## Target work function among films that contain hafnium

Which of 17 films that contain hafnium has a work function of 4.359 eV, within 0.070 eV? Candidates were calculated one at a time with PBE in VASP.

Values of the mean nearest-neighbour distance from earlier calculations are given below for all candidates.

```
candidate          crystal structure                     film  mean nearest-neighbour distance (Å)
HfTiGe2(010)                    Amm2                    7.7 Å                               2.6866
HfSi(10-10)                NiAs type                    9.7 Å                               2.6739
Zr2HfCN2(110)                   I4mm                    4.6 Å                               2.2073
Hf4CN(010)                      Cmmm                    7.6 Å                               2.2304
HfCdAu2Sn2(11-20)                R3m                    9.2 Å                               2.8010
Hf2TiC3(10-10)                 P-3m1                    8.4 Å                               2.1355
Li2HfPd4Sn(110)                    –   9 Å, Hf at the surface                               2.6684
Hf2TiN3(010)                    Immm                    4.5 Å                               2.1765
ZrHfN(010)                      Cmmm                   11.5 Å                               2.2270
ZrHfSi2(010)                  Pmc2_1                    5.3 Å                               2.5664
HfPtSi2(010)                  Pmn2_1                   11.5 Å                               2.5409
HfIrSi2(100)                  Pmn2_1                    4.0 Å                               2.4853
Hf2Ta4V3C9(001)                    –  14 Å, Hf at the surface                               2.1390
HfTi2NbSi4(010)                    –  10 Å, Nb at the surface                               2.5036
HfRu(110)                  CsCl type                   11.5 Å                               2.7503
HfIr3(111)                Cu3Au type                    6.9 Å                               2.7432
Hf4Si3C(10-10)                     –   13 Å, C at the surface                               2.5854
```

For films that contain hafnium, a larger mean nearest-neighbour distance had mostly gone with a larger work function in earlier results, and this was used to decide which candidate to try.

Hf2TiN3(010) came first and gave a work function of 2.685 eV.

The result was too low. Next came HfCdAu2Sn2(11-20), with a larger mean nearest-neighbour distance of 2.8010 Å, which gave 4.360 eV.

That result was within the tolerance, and the search among the crystals ended with this one.